**Target volume per atom of Ba2ZrPbO6 (I4/m) and the biaxial strain in the (001) plane that yields it**

Using VASP with r2SCAN, we locate the biaxial strain in the (001) plane at which Ba2ZrPbO6 (I4/m) reaches a volume per atom of 15.32 Å³ to within 0.03 Å³. The available settings are limited to -0.8, 0, +0.8 and +1.6 %.

At +1.6 %, the first calculation yields 15.64 Å³.

The current value is too high. Since stretching a crystal usually gives it more volume, the next run uses +0.8 % and gives 15.47 Å³.

A linear estimate from the last two runs places the target near +0.09 %. We run the closest available setting, 0 %, and obtain 15.30 Å³.

This value is within the tolerance, which ends the search.

The following table collects every run from this section, in the order of execution.

```
strain (%)  volume per atom (Å³)
1.6                        15.64
0.8                        15.47
0                          15.30
```